## Pressure and the minimum direct gap of AlSb (zinc blende)

This part of the data set records a search for the pressure that brings the minimum direct gap of AlSb (zinc blende) to 3.5 eV, to within 0.1 eV, using calculations with PBE0@PBE in GPAW 26.7.0. Structural relaxation was done in a separate, earlier step with r2SCAN, and the values here were computed on the resulting structures. Because runs are possible only at 0, 1.5, 3 and 4.5 GPa, any setting outside this list lies beyond what the data set can address.

The initial run is made at 0 GPa and gives 2.8 eV. The search began at one end of the settings, where the result turned out too low. Only one direction was left open after that, and the following run, at 3 GPa, gave 3.3 eV. From a straight line through the previous two points, the target should lie at about 4.2 GPa. The run at 4.5 GPa, the closest setting available, returns 3.5 eV. With this the search was complete, since the result is within the tolerance.

All of the runs discussed so far are collected in the following table, in the order in which they were made.

| pressure (GPa) | minimum direct gap (eV) |
|---|---|
| 0 | 2.8 |
| 3 | 3.3 |
| 4.5 | 3.5 |